At which pressure does the product of resistivity and mean free path of MoP (WC type) reach 10.904 ×10⁻¹⁶ Ω m², give or take 0.007 ×10⁻¹⁶ Ω m²? Calculations with PBEsol in GPAW can answer that. Results can be obtained for 0, 1.5, 3 and 4.5 GPa and nothing in between.

The first run, at 0 GPa, gives 11.017 ×10⁻¹⁶ Ω m². The opening run sat at one end of the range of settings, and its value was too high. With only one direction left to explore, we move to 1.5 GPa, which produces 10.957 ×10⁻¹⁶ Ω m².

The last two runs, joined by a straight line, reach the target at roughly 2.8 GPa. So the next run is at 3 GPa, the nearest setting available, giving 10.905 ×10⁻¹⁶ Ω m². That is close enough, and the search ends.